Search over biaxial strain in the (001) plane for the target volume per atom of MgZnSi2N4 (P2_1)

The goal is the biaxial strain in the (001) plane that brings the volume per atom of MgZnSi2N4 (P2_1) to 10.660 Å³, with a tolerance of 0.010 Å³. The runs use PET-OMAD-S in UPET. Our setup supports runs at -0.75, 0, +0.75 and +1.5 % only.

We start at 0 % and obtain 10.466 Å³.
Because stretching a crystal usually gives it more volume, a result that is too low points to +0.75 % as the next setting. That run gives 10.567 Å³.
A straight line through the two latest results meets the target near +1.44 %, so the next run uses +1.5 % and returns 10.667 Å³.
With the result inside the tolerance around the target of 10.660 Å³, the search finishes after three runs.